Using PBEsol+D3 in SIESTA 5.4.2, we calculate the minimum direct gap of 14 crystals that contain aluminium one at a time until one reaches 1.17 eV, within 0.08 eV. The table lists the volume per atom of every candidate, taken from earlier calculations.

```
candidate                  volume per atom (Å³)
AlIn2Cu3O6 (C2/m)                        12.310
AlGa2Sb3 (P3m1)                          28.709
ZnAl2Se4 (I-4)                           22.885
AlBiO3 (cubic perovskite)                10.581
AlIn2N3 (P-3m1)                          11.160
Al2Ga3Sb5 (R3m)                          28.846
AlIn4SbP4 (Cm)                           25.883
InAlSb2 (R3m)                            31.714
AlGaIn2O6 (P-6m2)                        11.314
Al5InN6 (P31m)                           11.144
Al4SbAsP2 (R3m)                          22.981
Al2GaAs3 (I-4m2)                         22.885
GaAlAs2 (R3m)                            22.867
Rb2AlAuF6 (Fm-3m)                        15.483
```

For crystals that contain aluminium, earlier results link a larger volume per atom to a smaller minimum direct gap in most cases. We let this steer the search. The first candidate is AlIn4SbP4. It gives 0.33 eV. We need a higher value, so we choose GaAlAs2, with a smaller volume per atom of 22.867 Å³. Its result is 0.94 eV. Since the value lies below the target, we move to a smaller volume per atom and take AlIn2Cu3O6, at 12.310 Å³. It yields 1.20 eV. So this is the crystal we want. The search takes three runs in total.